Here the task is to find, among 9 crystals that contain germanium, a crystal with a mean nearest-neighbour distance of 1.8718 Å, within 0.0200 Å. The mean nearest-neighbour distance is calculated in the unnamed code with r2SCAN, candidate by candidate.

Below, each candidate is listed with its mean atomic mass, which is already known.

| candidate | structure | mean atomic mass (u) |
|---|---|---|
| SrGeCO | P3m1 | 47.1 |
| YMgGe | P6_3/mmc | 61.9 |
| Sc2Ge2B | I4/mmm | 49.2 |
| SiGe4Sn3 | Cm | 84.3 |
| Fe6Ge2C | P-62m | 54.7 |
| Si3GeSn | R3m | 55.1 |
| NbNiSi2Ge2 | C2 | 58.8 |
| TiSiGe | Pnma | 49.5 |
| HfTiSiGeO8 | Pm | 37.9 |

Since earlier results for crystals that contain germanium mostly pair a higher mean atomic mass with a larger mean nearest-neighbour distance, the candidates are chosen accordingly.

The first candidate is SrGeCO, whose mean nearest-neighbour distance comes out as 2.0994 Å.

The value exceeds the target, so the search moves to a lower mean atomic mass, taking HfTiSiGeO8 (37.9 u). Its result is 1.8782 Å.

The value matches 1.8718 Å within the tolerance, so this is the crystal sought.